Which of 8 films with (010) faces that contain oxygen has an ionisation energy of 5.081 eV, within 0.040 eV? We calculate the ionisation energy for one candidate at a time, with PBEsol in VASP 6.6.1. Below is the mean nearest-neighbour distance of each candidate, as found in earlier calculations.

<table>
<tr><th>candidate</th><th>crystal structure</th><th>film</th><th>mean nearest-neighbour distance (Å)</th></tr>
<tr><td>AlInCu2O4(010)</td><td>C2/m</td><td>6.1 Å</td><td>1.858</td></tr>
<tr><td>SrSnO2(010)</td><td>P2_1/m</td><td>8.9 Å</td><td>2.138</td></tr>
<tr><td>YTaO4(010)</td><td>P2/c</td><td>16.3 Å</td><td>1.965</td></tr>
<tr><td>MgZnO2(010)</td><td>Pmmn</td><td>6.4 Å</td><td>2.102</td></tr>
<tr><td>Li4TaAlO6(010)</td><td>Amm2</td><td>15.5 Å</td><td>1.863</td></tr>
<tr><td>Zn2SiO4(010)</td><td>Pbam</td><td>9.4 Å</td><td>1.832</td></tr>
<tr><td>La3B3S2O7(010)</td><td>–</td><td>8 Å, S at the surface</td><td>1.633</td></tr>
<tr><td>Mg2ZnO3(010)</td><td>Immm</td><td>4.2 Å</td><td>2.103</td></tr>
</table>

Earlier results hold a useful hint for films with (010) faces that contain oxygen. Those with a larger mean nearest-neighbour distance tend to have a lower ionisation energy. So the mean nearest-neighbour distance guides the search.

The first candidate is SrSnO2(010). Its ionisation energy comes out as 3.943 eV.

The result is too low. A crystal with a smaller mean nearest-neighbour distance should help. We choose YTaO4(010), at 1.965 Å, and get 7.628 eV.

Linear estimate puts the mean nearest-neighbour distance at about 2.085 Å, so MgZnO2(010) (2.102 Å) is next. It gives 5.201 eV.

A linear estimate through the two most recent results gives a mean nearest-neighbour distance of about 2.109 Å. Of the candidates still available, Mg2ZnO3(010) lies nearest at 2.103 Å, and its result is 5.058 eV.

It is within the tolerance, so the search ends with this crystal.